The question: which of 14 crystals that contain magnesium has a band gap of 2.954 eV, within 0.200 eV? We calculate the band gap with G0W0@PBEsol in VASP, one candidate at a time. Before these calculations, the crystal structures were relaxed with a different method, PBE.

We start from the known mean atomic mass of each candidate:

```
candidate	structure	mean atomic mass (u)
Mg3ZnO4	P3m1	25
BaMgSe2	R-3m	80
Mg3HgO4	Cmmm	42
MgSiO3	R3c	20
MgH2	Pbcn	9
MgZnO2	Cmmm	30
Mg2SeS	P-4m2	40
CaMgH4	P2_1/m	11
MgCO3	R-3c	17
MgSiO3	R32	20
Mg2ZrGeO6	R3	31
MgZn3O4	P3m1	36
MgZnW2O8	P2	49
MgSnO3	cubic perovskite	38
```

Earlier results give a guide for crystals that contain magnesium: when the mean atomic mass is higher, the band gap is mostly smaller.

The first candidate is MgCO3, and its band gap comes out as 8.227 eV. Too high, so we move to a higher mean atomic mass and try MgZnW2O8 (49 u), which gives 4.680 eV. That is too high, so next we take a crystal with a higher mean atomic mass: BaMgSe2, whose mean atomic mass is 80 u. It gives 2.846 eV. That is within the tolerance, so the search is over.